### Pressure as a handle on the elastic constant C44 of TiH2 (I4/mmm)

So, for TiH2 (I4/mmm), we're looking for the pressure where the elastic constant C44 comes out at 32 GPa, within 1 GPa. Each run is a PBEsol calculation in VASP. The runs available to us cover 0, 3, 6, 9 and 12 GPa, and nothing in between.

Our first run is at 0 GPa, and it returns 21 GPa. Look at where we started: an end of the range, and the value was already too low. Only one direction is left, so we go to 6 GPa, which gives 28 GPa. Put a straight line through the last two results and it crosses the target around 9.4 GPa. The closest setting on offer is 9 GPa, which gives 32 GPa. Close enough to 32 GPa, and the search ends after three runs.